For CeO2 (fluorite), the volume per atom depends on the pressure. Runs with r2SCAN in GPAW find the pressure that gives 12.8 Å³, within 0.1 Å³. Calculations can be done at 0, 2.5, 5 and 10 GPa and at no other setting.

Run 1 is at 0 GPa. It gives 13.5 Å³. Result so far: too high. From physics, pressure lowers the volume per atom. The search therefore continues with 2.5 GPa, which gives 13.3 Å³. The last two runs define a straight line. It meets the target near 8.8 GPa. The closest setting is 10 GPa, which gives 12.8 Å³. The result is close enough to the target. No further run is needed.